The aim is to find the thickness of a film with (110) faces for which AlN (zinc blende) has an electron affinity of 2.602 eV, to within 0.040 eV. Calculations with HSE06@PBE, carried out in GPAW, serve this purpose. The calculations rest on crystal structures obtained beforehand by relaxation with LDA. Calculations can be performed only at the following settings: 4.6, 9.2, 13.8 and 18.5 Å.

A first calculation is carried out at 18.5 Å and returns 2.417 eV.

The search began at the edge of the range of settings, where the computed value proved too low. All remaining candidates lie on a single side, and among them 13.8 Å is examined next, with a result of 2.460 eV.

The direction of the last step was correct, but its size was insufficient, so a run at 9.2 Å, beyond the previous setting, follows. It gives 2.583 eV.

The target is thereby reached within the tolerance, and the search closes after three runs.